The question here is which of 10 point defects in crystals that contain molybdenum has a defect formation energy of 5.396 eV, within 0.300 eV. The defect formation energy is calculated with r2SCAN+D3(BJ) in VASP, one candidate at a time. The table below lists the outward shift of the neighbours for each candidate, taken from earlier calculations.

| candidate | crystal structure | defect | mean outward shift of neighbours (Å) |
|---|---|---|---|
| NbW2MoS8 | Pmm2 | W vacancy (site 1 of 2), cell of 23 atoms | 0.041 |
| W3MoSe7S | P3m1 | W vacancy (site 2 of 3), cell of 35 atoms | -0.002 |
| Ta2WMoS8 | Pmm2 | S vacancy (next to 1 Mo and 2 Ta), cell of 23 atoms | -0.085 |
| TiMoSeS3 | P3m1 | S-on-Mo antisite, cell of 24 atoms | 0.085 |
| Mo2TeSeS2 | P3m1 | Mo vacancy (next to 3 S and 3 Se), cell of 23 atoms | 0.003 |
| TaMoS4 | P-6m2 | Ta-on-Mo antisite, cell of 24 atoms | 0.023 |
| NbMo3Se8 | Pmm2 | Se vacancy (site 3 of 4), cell of 23 atoms | -0.030 |
| TaMoSe2S2 | P-6m2 | Mo vacancy, cell of 23 atoms | -0.004 |
| Mo4Te3SeS4 | Pm | Se-on-Te antisite (site 3 of 3), cell of 24 atoms | -0.043 |
| WMoSe3S | P3m1 | W vacancy, cell of 23 atoms | -0.016 |

For point defects in crystals that contain molybdenum, earlier results suggest that the outward shift of the neighbours and the defect formation energy mostly rise together: a larger outward shift of the neighbours tends to mean a higher defect formation energy. I chose the candidates with this in mind.

Starting with the W vacancy in WMoSe3S, the result was 5.041 eV. The value is too low, so the next choice was the Mo vacancy in TaMoSe2S2, whose outward shift of the neighbours is larger at -0.004 Å. It came out at 5.561 eV. That matches the target of 5.396 eV within the tolerance, so this is the crystal I was looking for. It took two runs to find it.